Among 14 crystals of three elements, which one has a minimum direct gap of 1.0 eV? The tolerance is 0.2 eV. Candidates are calculated one after another with PBE in VASP 6.6.1. Earlier calculations give the formation energy for every candidate. The following table lists them.

\begin{tabular}{lrr}
\hline
candidate & structure & formation energy (eV/atom) \\
\hline
Ca3PF3 & Pm-3m & -2.6674 \\
La5AlO9 & P3m1 & -3.1560 \\
Na3BiSe3 & P2\_13 & -0.8460 \\
ZrSi3O8 & C222 & -2.6371 \\
Al5AuS8 & F-43m & -0.9168 \\
Mg4ZnS5 & I4/m & -1.2379 \\
CaSiO3 & cubic perovskite & -2.7957 \\
Al3InP4 & P3m1 & -0.5032 \\
Mg3CdO4 & C2/m & -2.2385 \\
Ag3SI & R3 & -0.1298 \\
LuTaO4 & P2/c & -3.3050 \\
Ga4As3P & P-43m & -0.3606 \\
BeAu4O6 & R-3m & -0.3795 \\
GaAlN2 & R-3m & -0.5864 \\
\hline
\end{tabular}

Earlier results for crystals of three elements show that those with a higher formation energy mostly have a smaller minimum direct gap. This trend guides the choice of candidates.

We start with La5AlO9. The calculation gives 2.6 eV. The value is above the target. The next candidate needs a higher formation energy. Mg3CdO4 has -2.2385 eV/atom and gives 2.6 eV. The result exceeds the target. So we choose Na3BiSe3, whose formation energy is higher at -0.8460 eV/atom. Its result is 1.9 eV. The target is lower than this result. A candidate with a higher formation energy is therefore chosen. Ag3SI, at -0.1298 eV/atom, gives 0.9 eV. This matches the target of 1.0 eV within the tolerance. It is the crystal that was sought.